Goal: find, among 12 antimony-doped crystals, one with a substitution energy of 0.871 eV (±0.100 eV). Each candidate is calculated in turn with rVV10 in the unnamed plane-wave code. Earlier calculations give the change in volume per atom of each candidate:

```
candidate,crystal structure,defect,change in volume (%)
PdSeS,P2_1/c,"Sb-doped, cell of 24 atoms",-1.675
TiS2,CdI2 type,"Sb-doped, cell of 27 atoms",1.110
HgCN2,P2_1/c,"Sb-doped, cell of 32 atoms",-0.256
Ti2Te2C,I4/mmm,"Sb-doped, cell of 25 atoms",-0.189
Ge2As2Te5,P-3m1,"Sb-doped, cell of 36 atoms",0.937
TaSe2,R3m,"Sb-doped, cell of 24 atoms",0.927
HfWTe2S2,P3m1,"Sb-doped, cell of 24 atoms",0.251
SnPbTeSe2,R3m,"Sb-doped, cell of 35 atoms",-0.035
W3MoTeSe7,Cm,"Sb-doped, cell of 24 atoms",4.224
GeBiTe3,P-31m,"Sb-doped, cell of 30 atoms",-0.793
WMoS4,P-6m2,"Sb-doped, cell of 24 atoms",3.171
Bi2Te2S,R-3m,"Sb-doped, cell of 35 atoms",-0.540
```

Among antimony-doped crystals, those with a larger change in volume per atom have mostly had a higher substitution energy in earlier results. That guides which candidate to try. Sb-doped TiS2 goes first and gives a substitution energy of 2.244 eV. Since the value is too high, the next candidate is Sb-doped Bi2Te2S, whose change in volume per atom is smaller (-0.540 %). Result: 0.291 eV. Joining the last two results by a straight line, the target falls at a change in volume per atom of about -0.050 %. Next is Sb-doped SnPbTeSe2, at -0.035 %: 0.760 eV. A straight line through the last two results puts the target at a change in volume per atom of about 0.085 %. Closest among those left is Sb-doped HfWTe2S2 (0.251 %), which gives 0.824 eV. So this one matches 0.871 eV, and the search ends here.